# Crystals that contain bismuth: search for a set shear modulus

Calculations with PBEsol in the unnamed plane-wave code were made for one candidate after another, to find among 12 crystals that contain bismuth one with a shear modulus of 32.2 GPa within 2.0 GPa. Before the search, the formation energy of each candidate was known from earlier calculations. The values were these.

| candidate | structure | formation energy (eV/atom) |
|---|---|---|
| Al6BiSbAs4 | C222 | −0.257 |
| InBiF4 | Cmmm | −2.039 |
| In2BiAs | I-42d | −0.053 |
| Bi4IBr3O4 | Pm | −1.118 |
| Ca6SiBiN2 | Fm-3m | −0.898 |
| GaIn2Bi3 | I-4m2 | 0.064 |
| MgBiSbO6 | P4_2nm | −1.557 |
| NaHf2BiO6 | R3 | −2.693 |
| LuBiO4 | C2/c | −2.053 |
| Li3Bi | Fm-3m | −0.566 |
| MgSn2Bi2 | R-3m | −0.038 |
| YBiO4 | C2/c | −2.089 |

In earlier results for crystals that contain bismuth, those with a higher formation energy had mostly shown a lower shear modulus. The candidates were selected on this basis.

1. The first candidate, LuBiO4, gave a shear modulus of 57.6 GPa.
2. The result exceeded the target, and Ca6SiBiN2, whose formation energy was −0.898 eV/atom, was chosen for its higher formation energy. It gave 46.4 GPa.
3. This was too high, so a crystal with a higher formation energy came next: Al6BiSbAs4, with −0.257 eV/atom. It gave 33.6 GPa.

With this result, the crystal that had been sought was found after three runs.